# How to set the thickness of a film with (110) faces so that NiCu (P4/mmm) reaches a chosen mean nearest-neighbour distance

We want the thickness of a film with (110) faces at which NiCu (P4/mmm) has a mean nearest-neighbour distance of 2.475 Å, give or take 0.002 Å. The runs below use SevenNet-0 in SevenNet 0.13.0. The settings available are 3.5, 7.1, 10.6 and 14.2 Å. No other values can be run.

A first calculation at 3.5 Å comes out at 2.439 Å.

Too low on the first try, and that try was already at one end of the range. So the remaining candidates all lie on one side, and the next run uses 10.6 Å, giving 2.475 Å.

That meets the target within the tolerance, and the search ends here.